The task is to tune the biaxial strain in the (0001) plane for NaRhO2 (R-3m) until its band gap is 1.10 eV, give or take 0.01 eV. Each run is a PBE calculation in FLEUR MaX-R8.1. Before these calculations, the structures had been relaxed with PBEsol. Runs are possible only at 0, +1, +2 and +3 %.

The search begins at 0 %, where the value is 1.27 eV.

The first run used the setting at one end of the range, and its value came out too high. Only settings on one side remain, so +2 % is next. It gives 1.10 eV. This meets the target of 1.10 eV. The search took two runs.